Tuning the mean nearest-neighbour distance of Ta2CN (P4/nmm) by biaxial strain in the (100) plane

This section asks which biaxial strain in the (100) plane gives Ta2CN (P4/nmm) a mean nearest-neighbour distance of 2.2058 Å, within 0.0010 Å, and answers it with WC calculations in SIESTA. Calculations can be done at 0, +1, +2 and +3 % and at no other setting.

A first calculation at 0 % yields 2.1893 Å.

It is known that stretching a crystal usually moves its atoms apart. With the current value too low, the search continues at +2 %, which yields 2.2054 Å. The result lies close enough to 2.2058 Å, so the search stops after two runs.